### Tuning the mean nearest-neighbour distance of SnO2 (rutile) through the biaxial strain in the (001) plane

The aim of this part of the work was to locate the biaxial strain in the (001) plane for which the mean nearest-neighbour distance of SnO2 (rutile) equals 2.053 Å within a tolerance of 0.003 Å. The calculations were carried out with PBE in VASP 6.6.1. Since runs are possible only at -3, -2, -1 and 0 %, the answer is restricted to these values.

At 0 %, the initial run gives 2.092 Å.

It is known that stretching a crystal usually moves its atoms apart. As the current result was too high, this pointed to −2 % as the next setting, and the run there gave 2.054 Å. The result is thus within the tolerance, and the search concluded after two runs in total.